**Crystals of four elements: selection of a candidate by minimum direct gap**

The question addressed is which of 10 crystals of four elements reaches a minimum direct gap of 2.577 eV, within 0.200 eV. The minimum direct gap is obtained candidate by candidate from GLLB-SC calculations in GPAW. Structural relaxation was carried out beforehand with a different method, PBE.

The candidates are listed below together with their mean atomic mass, which is known beforehand.

```json
[
  {"candidate": "Cd2HgSeS2 (Imm2)", "mean atomic mass (u)": 94.75},
  {"candidate": "Al3Ga3AsP5 (P1)", "mean atomic mass (u)": 43.33},
  {"candidate": "CdPbTeSe (R3m)", "mean atomic mass (u)": 131.55},
  {"candidate": "ScAl2BiO6 (R3)", "mean atomic mass (u)": 40.39},
  {"candidate": "AlGa6InP8 (Pm)", "mean atomic mass (u)": 50.50},
  {"candidate": "NaLi3C2O6 (C2/m)", "mean atomic mass (u)": 13.65},
  {"candidate": "LiAgGeS3 (P2_1)", "mean atomic mass (u)": 47.27},
  {"candidate": "Ga2InBiO6 (R3)", "mean atomic mass (u)": 55.92},
  {"candidate": "KTaSO2 (P4/mmm)", "mean atomic mass (u)": 56.82},
  {"candidate": "BaTi2PbO6 (I4mm)", "mean atomic mass (u)": 53.63}
]
```

Among crystals of four elements, a higher mean atomic mass has in earlier results mostly gone with a smaller minimum direct gap, and the selection is guided accordingly.

Starting with NaLi3C2O6, one obtains a minimum direct gap of 8.165 eV.

As the result exceeds the target, the next candidate should have a higher mean atomic mass. Cd2HgSeS2, at 94.75 u, is chosen and yields 0.922 eV.

The value is below the target. A lower mean atomic mass is therefore sought, and KTaSO2 (56.82 u) is calculated next, giving 2.153 eV.

A linear estimate from the last two results places the target near a mean atomic mass of 43.76 u. The nearest remaining candidate is Al3Ga3AsP5, with 43.33 u, which yields 2.597 eV.

This crystal therefore meets the target of 2.577 eV, and the search concludes after four runs.